This part of the report searches for the biaxial strain in the (0001) plane that gives LaLuO3 (P3m1) a volume per atom of 15.022 Å³, within 0.030 Å³, based on calculations with MACE-MPA-0 in MACE. Only the settings -1.2, 0, +1.2 and +2.4 % were available for the runs.

At 0 %, the first calculation gives 14.674 Å³.

Physics gives a clear hint here: stretching a crystal usually gives it more volume. With the value too low, the next setting to try was +2.4 %, and it produced 15.004 Å³. This value is sufficiently close to the target, and so no further runs were needed.